This search concerns 12 crystals that contain aluminium, of which one with a bulk modulus within 6.0 GPa of 189.9 GPa is to be found. Each candidate is evaluated separately in UPET 0.3.1 with PET-MAD-S 1.6.

The formation energy of each candidate is known from earlier calculations and is listed below.

\begin{tabular}{lr}
\hline
candidate & formation energy (eV/atom) \\
\hline
Y5Al2N7 (R-3m) & -1.649 \\
NbAlRu (Amm2) & -0.408 \\
ScAl2In3N6 (P31m) & -0.859 \\
Al7Sb5As2 (R3m) & -0.330 \\
Al3GaSb3As (Pm) & -0.303 \\
AlIn2SbP2 (P-3m1) & -0.140 \\
AlGa5As2N4 (P3m1) & -0.336 \\
Sc3Al2N5 (Immm) & -1.860 \\
Al2GaPN2 (Cm) & -0.878 \\
Al2AsP (R3m) & -0.667 \\
Sc2Al2InN5 (R-3m) & -1.389 \\
Th3Al2 (P4/mbm) & -0.317 \\
\hline
\end{tabular}

In earlier results for crystals that contain aluminium, the formation energy and the bulk modulus mostly move in opposite directions: a higher formation energy goes with a lower bulk modulus. This trend is used in selecting the next candidate.

Al2AsP was calculated first and yielded 72.9 GPa.

Being below the target, the result points to a lower formation energy. For Sc3Al2N5 (formation energy −1.860 eV/atom), the calculation gave 216.4 GPa.

A straight line through the last two results put the target at a formation energy of about −1.640 eV/atom. Of the remaining candidates, Y5Al2N7 came nearest (−1.649 eV/atom) and gave 170.6 GPa.

The range from −1.860 eV/atom to −1.649 eV/atom is indicated for the formation energy of the wanted crystal by the results so far and by the rule used to guide the search. No untried candidate is found in that range, so the search is closed without a result. The closest value obtained was that of Y5Al2N7, 170.6 GPa.